Biaxial strain in the (010) plane and the in-plane stress of Ag2AuSn (Pmm2)

This search looked for the biaxial strain in the (010) plane that brought the in-plane stress of Ag2AuSn (Pmm2) to −1.75 GPa, within 0.20 GPa, using PBEsol calculations in VASP. No runs were possible at settings other than -1.6, -0.8, +0.8 and +1.6 %.

The first calculation was done at +1.6 % and gave 1.75 GPa. The value so far was too high. Since more stretching needs more tensile stress, the next run used +0.8 %, which gave 0.99 GPa. A linear estimate from the last two runs put the target at about −2.08 %, so the next run was at −1.6 %, the closest setting available. It gave −2.30 GPa. With the target between the values at −1.6 % and +0.8 %, the next setting was −0.8 %, which gave −1.07 GPa. The search ended without a match. Settings −1.6 % and −0.8 % are neighbours, and their results bracketed −1.75 GPa, yet both fell outside the tolerance. −1.6 % came closest at −2.30 GPa, and linear interpolation placed the target near −1.24 %.